The target was a maximum atomic spin moment of 0.9 μB, within 0.1 μB, and the candidates were 11 crystals of space group P1. I calculated them one at a time with PBEsol in the unnamed code. The volume per atom of each candidate was already known from earlier calculations:

```
candidate	volume per atom (Å³)
Co3Cu2Ag2Rh	12.7
FeGe2Te2Se	22.4
HfMn3Fe3Si4Ge2	12.5
Ti2NbVO8	10.6
CoCu2Ag2Rh3	13.5
Ti5V3O16	10.4
MgHf2CdFe4Re4	14.9
CoCuAgRh	13.2
TiV7O16	10.0
HfMn3Fe3Si5Ge	12.3
HfTiV2O8	10.6
```

Among crystals of space group P1, earlier results showed volume per atom and maximum atomic spin moment mostly rising together: a larger volume per atom usually meant a larger maximum atomic spin moment. This guided the choice.

First I calculated HfMn3Fe3Si5Ge. Its maximum atomic spin moment was 1.5 μB. The result was above the target, so the next candidate needed a smaller volume per atom. I chose TiV7O16 (10.0 Å³), which gave 0.9 μB. Since that was close enough to 0.9 μB, this crystal was the one sought.